This page records a search for the biaxial strain in the (010) plane that brings the mean nearest-neighbour distance of Fe7Pt (Cmmm) to 2.4997 Å (tolerance 0.0050 Å), using PET-OMat-S in UPET. The only settings available for runs are -2, -1, 0, +1 and +2 %.

Starting at 0 %, I get 2.4570 Å. The result so far is too low. Since stretching a crystal usually moves its atoms apart, I moved to +1 %, which gives 2.4800 Å.

A straight line through the last two runs reaches the target at about +1.9 %. The nearest setting available is +2 %, which gives 2.5029 Å. This run meets the target. The answer is +2 %, giving 2.5029 Å.